### Search for the biaxial strain in the (001) plane that gives FeCo4Pt3 (I4/mmm) a target density

At which biaxial strain in the (001) plane does FeCo4Pt3 (I4/mmm) have a density of 14.39 g/cm³? A deviation of up to 0.02 g/cm³ is accepted. The search uses PBEsol calculations run in VASP. No runs can be made at settings other than 0, +1, +2 and +3 %.

The search starts at 0 %. The result is 14.60 g/cm³. The last result was too high. It follows from physics that stretching a crystal usually lowers its density. The search accordingly proceeds to +2 %. The run gives 14.38 g/cm³. This value is within the tolerance around the target of 14.39 g/cm³. The search is complete after two runs.